Goal: a density of 5.53 g/cm³ (within 0.01 g/cm³) for Cd4PbSe5 (Imm2), to be reached by adjusting the biaxial strain in the (010) plane. All runs used PBE in VASP. We could run the calculations at -0.75, 0, +0.75 and +1.5 %, and at no other settings.

Started at 0 %. Result: 5.50 g/cm³. Since the value was too low and stretching a crystal usually lowers its density, the setting was moved to −0.75 %. That run gave 5.53 g/cm³. That met the target within the tolerance. The search was closed after two runs.